# Strain along [1-100] under uniaxial stress as a control parameter for the mean nearest-neighbour distance of BN (P6_3/mmc)

The target is a mean nearest-neighbour distance of 1.460 Å for BN (P6_3/mmc), within 0.002 Å. The corresponding strain along [1-100] under uniaxial stress is located by a sequence of rev-vdW-DF2 calculations in Quantum ESPRESSO 7.5. Only the settings -3, -1.5, 0, +1.5 and +3 % are accessible to the calculations.

The initial run is made at 0 % and yields 1.450 Å. The current value is too low. It is known that stretching a crystal usually moves its atoms apart. The search therefore moves to +1.5 %, which yields 1.455 Å. The straight line through the two most recent results meets the target at roughly +3.0 %. At +3 %, the nearest setting that can be used, the calculation gives 1.459 Å. This value meets the target of 1.460 Å within the tolerance, and no further run is needed.